# Setting the biaxial strain in the (0001) plane to reach a chosen strain normal to the plane in Na2TaNbO6 (R3)

The aim is to find the biaxial strain in the (0001) plane that gives Na2TaNbO6 (R3) a strain normal to the plane of −1.20 %, to within 0.10 %. We run calculations with SevenNet-l3i5 in SevenNet to find it. The runs are limited to -2, -1, +1 and +2 %.

We start at −2 %. The result is 1.41 %. It is known that a crystal that is stretched in a plane usually gets thinner across it. The current value is too high, so the next setting was −1 %. This run gave 0.69 %. A linear estimate from the last two runs gives about +1.6 %. The closest setting we have is +2 %. The run there gives −1.24 %. So the target of −1.20 % is met within the tolerance. It took three runs.